**Strain along [100] under uniaxial stress and the minimum direct gap of SnPSe3 (P2_1/c)**

HSEsol calculations in VASP locate the strain along [100] under uniaxial stress that gives SnPSe3 (P2_1/c) a minimum direct gap of 2.031 eV, within 0.006 eV. The crystal structures come from an earlier relaxation with PBE. We can run calculations only at -3, -2, -1 and 0 %.

The search begins at -3 %, which gives 1.953 eV.

Because the first run sits at an end of the range and falls short, the search continues on the one remaining side. Setting -1 % follows and yields 2.028 eV.

This lies within the tolerance around the target of 2.031 eV, so the search stops after two runs.